For Si (P6_3/mmc), the biaxial strain in the (11-20) plane is sought at which its density comes to 2.394 g/cm³, within 0.005 g/cm³, by means of Stillinger-Weber calculations performed with LAMMPS. Calculations are available only at -3.6, -2.4, -1.2 and 0 %, so the answer can be given only in terms of these settings.

Starting at 0 %, the first run returns 2.329 g/cm³.
The value obtained so far is too low, and since stretching a crystal usually lowers its density, the next run was placed at −2.4 %, which gave 2.396 g/cm³.
The result is thus within the tolerance, which concludes the search after two runs.
By interpolation between the runs, a value of exactly 2.394 g/cm³ corresponds to a setting of about −2.33 %.